The task is to find, among 14 crystals that contain tin, a crystal whose maximum zone-centre phonon frequency without LO shift is 293.2 cm⁻¹ to within 20.0 cm⁻¹. Each candidate is calculated in turn with vdW-DF-cx, using SIESTA 5.4.2.

The mean atomic mass of every candidate is known in advance and is given in the following table.

```
candidate           mean atomic mass (u)
KLaSn2O6 (P4/mmm)                  51.14
Ni2AgSn (Heusler)                  85.99
SnO2 (P4_2/nmc)                    50.24
CoAuSn8 (C222)                    120.56
LiMgPdSn (F-43m)                   64.09
GeSnS2 (Cmc2_1)                    63.86
Si5Sn (Imm2)                       43.19
TaSn (P6_3/mmc)                   149.83
GeSn (zinc blende)                 95.67
CoNiSn8 (C222)                    106.73
Li2SnPb (P4/mmm)                   84.95
GaSnTe2 (P4/mmm)                  110.91
CdSnPbH2 (P3m1)                    88.07
CdSn2Se2S (P3m1)                   89.97
```

For crystals that contain tin, earlier results suggest that a higher mean atomic mass mostly goes with a lower maximum zone-centre phonon frequency without LO shift. This trend helps us decide which candidate to try next.

Our first choice is LiMgPdSn. Its maximum zone-centre phonon frequency without LO shift is 353.7 cm⁻¹. Too high. A crystal with a higher mean atomic mass should bring us closer, so we try Li2SnPb with 84.95 u, which gives 304.7 cm⁻¹. This is the crystal we wanted, found after two runs.